Task: find the pressure at which TaNbO5 (Pm) has a lattice parameter c of 6.701 Å (tolerance 0.008 Å). Method: PET-MAD-S 1.6+D3(BJ), in UPET. Given: calculations can be carried out at 0, 1.5, 3, 4.5 and 6 GPa and at no intermediate or further setting.

At 0 GPa, the first run gives 6.780 Å.

The value is too high. Given that pressure usually shortens the lattice parameters, the appropriate next setting is 1.5 GPa. The run with 1.5 GPa gives 6.764 Å.

The linear estimate is about 7.4 GPa, and the nearest setting available is 6 GPa. It gives 6.686 Å.

By a straight line through the last two points, the target lies at about 5.1 GPa. Next run at 4.5 GPa, the nearest possible setting, gives 6.726 Å.

No setting meets the target. The neighbouring settings 4.5 GPa and 6 GPa give results on either side of 6.701 Å, but neither lies within the tolerance. The closer is 6 GPa, with 6.686 Å. Linear interpolation between the two results reaches the target at about 5.4 GPa.

The runs, in order of execution:

```
pressure (GPa)	c (Å)
0	6.780
1.5	6.764
6	6.686
4.5	6.726
```